This section determines the pressure at which YZn (CsCl type) has an entropy at 298 K of 41.66 J/(K·mol of atoms), to within 0.05 J/(K·mol of atoms), using PBEsol calculations in VASP. Only a fixed set of settings could be run, namely 0, 0.5, 1 and 2 GPa.

The first run, at 0.5 GPa, gave 41.76 J/(K·mol of atoms). Too high a value and no indication of direction led to a second run, at 0 GPa, which yielded 41.99 J/(K·mol of atoms).

The last step went the wrong way, so I moved to 1 GPa, on the other side, which gave 41.53 J/(K·mol of atoms). This search found no suitable setting. For the neighbouring settings 0.5 GPa and 1 GPa, the results lie on either side of 41.66 J/(K·mol of atoms), each outside the tolerance. I take 0.5 GPa, at 41.76 J/(K·mol of atoms), as the closest, and linear interpolation suggests about 0.72 GPa.